Which pressure gives ZrHfGe2O8 (I-4) a density of 7.011 g/cm³, within 0.020 g/cm³? Each run is a PBE calculation in GPAW. Calculations can be done at 0, 2.5, 5 and 10 GPa only.

Initial setting 10 GPa gives 7.331 g/cm³. Current value: too high. It is known that pressure raises the density. This points to 2.5 GPa as the next setting, and it gives 7.103 g/cm³. Drawing a straight line through the last two results gives about -0.5 GPa. 0 GPa is the nearest setting and yields 7.021 g/cm³. This meets the target within the tolerance, and no further runs are needed.

Runs, in the order made:

```
pressure (GPa)	density (g/cm³)
10	7.331
2.5	7.103
0	7.021
```